**The strain along [110] under uniaxial stress at which NiPt2Ru (P4/mmm) reaches the maximum zone-centre phonon frequency without LO shift I was after**

For NiPt2Ru (P4/mmm), I searched for the strain along [110] under uniaxial stress that sets its maximum zone-centre phonon frequency without LO shift to 223.5 cm⁻¹, within 0.2 cm⁻¹, using PET-OMAD-S in UPET. Only the following settings could be computed: -3.6, -2.4, -1.2 and 0 %.

I started at -2.4 % and got 227.8 cm⁻¹.

Too high, but a single run does not show which way the value moves. A second run at 0 % gives 223.0 cm⁻¹.

The target lies between the results at -2.4 % and 0 %, so I tried -1.2 %, which lies between them. It gives 223.6 cm⁻¹.

Since this is within the tolerance, there was no need for another run.

Interpolated between the runs, the point of exactly 223.5 cm⁻¹ comes at about -1.00 %.

The following table collects each of the runs mentioned so far, from first to last.

| strain (%) | max. phonon at Γ, no LO shift (cm⁻¹) |
|---|---|
| -2.4 | 227.8 |
| 0 | 223.0 |
| -1.2 | 223.6 |